## SiC2N4 (Pn-3m): determination of the biaxial strain in the (111) plane that yields a target band gap

The target is a band gap of 4.677 eV for SiC2N4 (Pn-3m), with an accepted deviation of 0.009 eV. The required biaxial strain in the (111) plane is found from a series of r2SCAN calculations in VASP. Calculations can be performed only at 0, +1.2, +2.4 and +3.6 %.

The initial setting is 0 %, for which the calculation gives 4.808 eV. With the first run made at a limit of the range and its value too high, settings on only one side are left for consideration. +1.2 % is selected next. The result is 4.785 eV. The value moved toward the target without reaching it. The setting is therefore advanced further, to +2.4 %, where 4.673 eV is obtained. The target is thereby met within the tolerance, so no further runs are made.